So for Pt2Se3S (single layer), we're looking for the share of Pt replaced by Sn where the lattice parameter a comes out at 3.73 Å, within 0.01 Å. The runs are r2SCAN, done in VASP 6.6.1. The choices are 0, 25, 50, 75 and 100 %. Those are the only settings we can run.

Let's begin at 0 %. We get 3.66 Å. The first run used the extreme setting. Its value came out too low. That leaves one direction. We try 50 % and get 3.73 Å. That is within the tolerance. We stop here.